The aim is to find the pressure at which the maximum zone-centre phonon frequency without LO shift of MgZn (CsCl type) reaches 247.09 cm⁻¹, to within 2.00 cm⁻¹. Calculations with PBEsol in VASP are used for this. The choice of setting is confined to 0, 2.5, 5 and 7.5 GPa.

First run: 215.27 cm⁻¹ at 0 GPa.

An extreme setting was tried first and gave too low a value. The remaining options all lie on one side, so 2.5 GPa comes next: 231.03 cm⁻¹.

A straight line through the last two runs reaches the target at about 5.0 GPa. The nearest available setting is 5 GPa, which gives 243.69 cm⁻¹.

Moving on in the same direction to 7.5 GPa gives 252.77 cm⁻¹.

Between 5 GPa and 7.5 GPa the result crosses 247.09 cm⁻¹, but no available setting gets close enough. The nearer of the two is 5 GPa (243.69 cm⁻¹). A straight-line estimate places the target at about 5.9 GPa.

The complete set of runs, listed in the order performed, is as follows.

```
pressure (GPa)  max. phonon at Γ, no LO shift (cm⁻¹)
0                                             215.27
2.5                                           231.03
5                                             243.69
7.5                                           252.77
```